## Finding the biaxial strain in the (0001) plane that gives Si5Ge3Sn2 (R3m) a chosen density

For Si5Ge3Sn2 (R3m), a density of 3.96 g/cm³ is targeted, with a tolerance of 0.01 g/cm³. The biaxial strain in the (0001) plane is varied, and each setting is calculated with PBE in SIESTA 5.4.2. The calculations are available only at the following settings: -0.75, 0, +0.75 and +1.5 %.

At +1.5 %, the result is 3.91 g/cm³.

The last result was too low. The correction follows from the fact that stretching a crystal usually lowers its density. The next run was made at +0.75 %. This gave 3.96 g/cm³. With this result, the target of 3.96 g/cm³ is met within the tolerance. The search is complete.